**Finding the pressure that gives ZrH2 (I4/mmm) a chosen mean nearest-neighbour distance**

To find where the mean nearest-neighbour distance of ZrH2 (I4/mmm) equals 2.0469 Å within 0.0030 Å, we vary the pressure and calculate each setting with r2SCAN in the unnamed code. We compute this quantity only at 0, 4, 8 and 16 GPa.

We start at 0 GPa and obtain 2.0802 Å. With the current value too high, we turn to 4 GPa, because pressure usually brings the atoms closer together. This run yields 2.0619 Å. Drawing a straight line through the two latest results places the target at about 7.3 GPa. At the nearest setting, 8 GPa, we find 2.0454 Å. With this value inside the tolerance around the target of 2.0469 Å, the search concludes.